For 14 crystals of space group C2, the aim is to find one with a formation energy of −2.1542 eV/atom (tolerance 0.0900 eV/atom). The formation energy was obtained one candidate at a time, using PBEsol in the unnamed plane-wave code.

For each candidate, mean nearest-neighbour distance is already known from earlier calculations and is listed here:

| candidate | mean nearest-neighbour distance (Å) |
|---|---|
| HfNiSi2Ge2 | 2.5798 |
| TiNiSi2Ge2 | 2.5221 |
| Ga9Pb | 2.6890 |
| KAgSb2S4 | 2.5297 |
| Ti2Si3Ge | 2.5442 |
| AuPd5C2 | 2.0527 |
| Si2CO6 | 1.4857 |
| Al2GaInB2Sb6 | 2.5109 |
| Ga3AsP2O12 | 1.6318 |
| Sn2SeS3 | 2.4364 |
| Li2Nb2N3F3 | 1.8941 |
| Zr6Hf4VAlN12 | 2.1776 |
| ZrNiSi2Ge2 | 2.5768 |
| Ti4Ni3Si3Ge2 | 2.4329 |

Since earlier results for crystals of space group C2 show that a higher formation energy is mostly found together with a larger mean nearest-neighbour distance, the candidates were chosen accordingly.

For AuPd5C2, taken as the first candidate, 0.2367 eV/atom is obtained. This is too high, so a crystal with a smaller mean nearest-neighbour distance is taken next: Si2CO6, with a mean nearest-neighbour distance of 1.4857 Å. It gives −2.2061 eV/atom. The search is complete: Si2CO6 gives −2.2061 eV/atom, after two runs in total.